### A survey of crystals of space group Amm2 for a target density

The question is which of 11 crystals of space group Amm2 has a density of 5.1 g/cm³, to within 0.3 g/cm³. The density is calculated for one candidate at a time with SIESTA at the optB88-vdW level.

The following table lists the known mean atomic mass of all candidates.

```
candidate     mean atomic mass (u)
CrMoO6                       30.49
La2In3Pt3                   150.94
K4Li2AsP                     34.52
Zr3HfSi8                     56.40
LuHfAlO5                     57.55
Ni2Pd4Sn3                    99.91
HfTi3Si8                     45.56
KNbO3                        36.00
Zr3Cu2Au2Pb2                134.34
Y2Mg3Cd5                     81.28
ZrTiPb2S6                    74.59
```

For crystals of space group Amm2, previous results indicate that the density tends to be higher when the mean atomic mass is higher. This tendency informs which candidate is tried.

1. First in line is LuHfAlO5, with a calculated density of 7.2 g/cm³.
2. The value lies above the target, and CrMoO6, whose mean atomic mass of 30.49 u is lower, is tried next. The result is 3.6 g/cm³.
3. The two most recent results, taken as lying on a straight line, indicate a mean atomic mass of approximately 41.76 u. HfTi3Si8, with 45.56 u, is closest to this and yields 5.0 g/cm³.

This is the crystal that was looked for, and no further candidates need be examined.